Search over pressure for SrSnBr4 (P4/nmm). Target effective hole mass: 0.856 mₑ ± 0.010 mₑ. Method r2SCAN+rVV10, program VASP 6.6.1. Only 0, 1, 2, 3 and 4 GPa are open for calculation.

The starting run, at 0 GPa, yields 1.050 mₑ. Run one sat at the edge of the available settings and came out too high. With one side left to search, 1 GPa is next. Result: 0.942 mₑ. A straight line through the last two runs reaches the target near 1.8 GPa. Nearest available setting 2 GPa gives 0.891 mₑ. The last two runs put the target at about 2.7 GPa on a straight line. The closest setting, 3 GPa, gives 0.855 mₑ. Close enough to the target of 0.856 mₑ. Search finished.